## Setting the band gap of InSe (single layer) by adjusting the strain along a shortest lattice vector under uniaxial stress

At what strain along a shortest lattice vector under uniaxial stress does InSe (single layer) reach a band gap of 1.84 eV, to within 0.01 eV? Calculations with PBEsol+D3(BJ) in GPAW answer this. We can run calculations at -0.8, 0, +0.8 and +1.6 % and at no other settings.

The search begins with a run at 0 %, giving 1.89 eV.

This is above the target. With only one point, the direction is not yet clear, so we try +0.8 % next, which gives 1.84 eV. The result lies within the tolerance, which ends the search after two runs.